How to screen crystals of space group P-4m2 that contain oxygen for a target band gap

In this example, the question is which of 10 crystals of space group P-4m2 that contain oxygen has a band gap of 4.564 eV, within 0.200 eV. We calculate the band gap for one candidate at a time, using rSCAN in VASP. The structures used here were relaxed beforehand with a different method, PBE.

We already know the mean atomic mass of all candidates. It is listed below.

| candidate | mean atomic mass (u) |
|---|---|
| ZrHfO4 | 56 |
| LaNbO4 | 49 |
| ScNbO4 | 34 |
| ZrNbO4 | 41 |
| YTaO4 | 56 |
| LuNbO4 | 55 |
| YNbO4 | 41 |
| Ti3VO8 | 27 |
| ZrHf3O8 | 63 |
| ZrTiO4 | 34 |

Among crystals of space group P-4m2 that contain oxygen, those with a higher mean atomic mass have mostly shown a larger band gap in earlier results. That rule guides the choice here.

We begin with ZrTiO4. Its calculated band gap is 2.755 eV. This is too low, so a crystal with a higher mean atomic mass is taken next: LaNbO4, with 49 u. It gives 1.702 eV. This time the rule of thumb did not hold: LaNbO4 took us further from the target. Clearly the mean atomic mass is not the only factor, so we go on. Because the result is too low, we choose ZrHf3O8, whose mean atomic mass of 63 u is higher. Its result is 4.646 eV. That value is close enough to the target of 4.564 eV, and this crystal is the one the search was after. It took three runs.